For Mg2SiSnAs4 (I-4), the biaxial strain in the (100) plane was sought at which the mean nearest-neighbour distance equals 2.464 Å to within 0.001 Å, using VASP 6.6.1 with r2SCAN. No settings other than -2, -1, 0, +1 and +2 % are accessible in the calculations.

The first run, at 0 %, gave 2.457 Å.

Because stretching a crystal usually moves its atoms apart, a result that is too low indicates on which side the next setting lies. +1 % was therefore run, giving 2.464 Å.

With this result inside the tolerance, the search was concluded after two runs.